Using UPET with PET-OMAD-S, we search for the biaxial strain in the (001) plane giving Zr2Al3Ga3 (I-4m2) an in-plane stress of -1.758 GPa, within 0.300 GPa. Any run has to use one of -1.6, -0.8, +0.8 and +1.6 %.

We start at -1.6 % and obtain -3.497 GPa.

It is known that more stretching needs more tensile stress. As the current value is too low, the search moves to -0.8 % and obtains -1.680 GPa.

Since this falls within the tolerance, no further run is needed.

An interpolation between runs gives about -0.834 % for exactly -1.758 GPa.